# Target minimum direct gap for MgZnO2 (P-4m2): a search over the biaxial strain in the (100) plane

The aim here is to find the biaxial strain in the (100) plane that gives MgZnO2 (P-4m2) a minimum direct gap of 2.298 eV within 0.009 eV. All calculations were done with SCAN in VASP. Only -2, -1, 0, +1 and +2 % can be used as settings.

At 0 %, the first calculation yields 2.461 eV. Because the result is too high and a single point gives no direction, the next run was at -1 %. It yields 2.468 eV. That moved the result away from the target, so the next run was on the other side, at +1 %. It yields 2.384 eV. A linear estimate from the last two points gives about +3.0 %, so I chose the nearest available setting, +2 %. This yields 2.298 eV. This falls within the tolerance, which ends the search after four runs.